Search among crystals that contain indium for a target band gap

This section describes how I searched 17 crystals that contain indium for a band gap of 4.23 eV (within 0.10 eV), computing the band gap for each candidate in turn with PBE in CP2K. Prior to these calculations, the crystal structures were relaxed with PBEsol.

Each candidate's mean atomic mass is known in advance, as shown in the table below.

```
candidate    structure  mean atomic mass (u)
Sc2Al5InO12         R3                    27
Y3In2N5           R-3m                    57
GaIn3Cu4O8        P2/m                    50
YAl2InN4          P2/m                    39
In6Sb3As2P        P3m1                   103
InAlSb2            R3m                    96
NbInPb2O6         Amm2                    72
ScInCu2O4         C2/m                    44
AlGa2InO6        P-3m1                    38
In3Ag3SnSb        Pmm2                   114
AlGa2InO6           R3                    38
ScGa4In3N8          P1                    49
InAuSn2         P4/mmm                   137
InCu6AuS4          R-3                    68
InBAs2            P3m1                    69
InBi            P4/nmm                   162
AlIn2PN2            Pm                    53
```

Among crystals that contain indium, a higher mean atomic mass has mostly gone with a smaller band gap in earlier results, and I chose candidates accordingly.

For the first candidate, AlGa2InO6 (P-3m1), the calculation gives 2.20 eV.

Since the result falls short of the target, the next candidate has a lower mean atomic mass. I took Sc2Al5InO12 (27 u) and obtained 4.26 eV.

With this result, the crystal meets the target value 4.23 eV, and no further candidates were needed.